Which pressure gives Al2SbP (P-4m2) the wanted c-axis lattice thermal conductivity at 300 K

This entry records a search over pressure for Al2SbP (P-4m2). The target is a c-axis lattice thermal conductivity at 300 K of 24.01 W/(m K), within 0.10 W/(m K), and each run is a PBEsol calculation in VASP 6.6.1. The available runs cover 0, 1, 2 and 4 GPa and nothing in between.

The run at 0 GPa comes out at 24.30 W/(m K). My first run used a setting at one end of the available range, and the value came out too high. That left only the settings on one side. I ran 1 GPa next, and it gave 23.99 W/(m K). That is within the tolerance, so I ended the search here after two runs.